Selecting from crystals that contain zinc by maximum zone-centre phonon frequency without LO shift

The task is to find, among 10 crystals that contain zinc, a crystal whose maximum zone-centre phonon frequency without LO shift is 195 cm⁻¹, to within 20 cm⁻¹. Each candidate is calculated in turn with BLYP in SIESTA. We start from the mean atomic mass, which is known for all candidates. It is listed here:

```
candidate         mean atomic mass (u)
ZnCu (Pmma)                      64.46
Mg3ZnN (Pm-3m)                   30.46
ZnNi3N (Pm-3m)                   51.09
ZnO (P4_2/mnm)                   40.69
Zn2PCl (P-4m2)                   49.30
ZnPbSeS (R3m)                    95.90
TiZn (CsCl type)                 56.62
Y2ZnPt (P4/mmm)                 109.57
MgZn (Pmma)                      44.84
ZnCd3N (Pm-3m)                   83.32
```

Since earlier results for crystals that contain zinc show that a higher mean atomic mass mostly goes with a lower maximum zone-centre phonon frequency without LO shift, we can use the mean atomic mass to guide the choice. The search starts with Mg3ZnN, which gives 486 cm⁻¹. This is too high, so a crystal with a higher mean atomic mass comes next: ZnCd3N, with 83.32 u. It gives 355 cm⁻¹. This is above the target. A higher mean atomic mass should help. Y2ZnPt has a mean atomic mass of 109.57 u, and its result is 181 cm⁻¹. This crystal therefore meets the target, and the search stops after three runs.